This search looks for a maximum zone-centre phonon frequency without LO shift of 178 cm⁻¹, within 20 cm⁻¹, among 12 crystals that contain potassium. Each candidate is calculated in turn with SevenNet-0 in SevenNet 0.13.0. For each candidate, the mean nearest-neighbour distance is known from previous calculations. These values are shown below.

```
candidate         structure  mean nearest-neighbour distance (Å)
K5AuCO                  R3m                                2.665
KAuSeO6                P312                                1.970
KNa2VF6               Fm-3m                                2.248
RbKAl2F8               Cmmm                                2.000
KBaGeO3F              P-6m2                                2.120
K2ZrZnS4              F-43m                                2.833
KInIr          half-Heusler                                2.955
K2GaCuCl6             Fm-3m                                2.651
K2Li2Ta3NbO12            R3                                2.021
KGaSO                  Pmm2                                2.196
KTlF4                I4/mcm                                2.252
KNbSe3                  R3m                                2.674
```

Previous results on crystals that contain potassium indicate that the maximum zone-centre phonon frequency without LO shift is mostly lower where the mean nearest-neighbour distance is larger. The search relies on this trend.

KTlF4 is calculated first. The result is 409 cm⁻¹. The result is too high. We therefore pick a crystal with a larger mean nearest-neighbour distance: K2GaCuCl6, at 2.651 Å. It gives 279 cm⁻¹. The value lies above the target, so we move to a larger mean nearest-neighbour distance. K2ZrZnS4 has 2.833 Å and gives 457 cm⁻¹. The result for K2ZrZnS4 moved away from the target, against the rule of thumb. The mean nearest-neighbour distance is therefore not the only factor. The search continues. Since the value is above the target, we try KInIr, with a larger mean nearest-neighbour distance of 2.955 Å. This gives 169 cm⁻¹. This lies within the tolerance, so this crystal is the one looked for.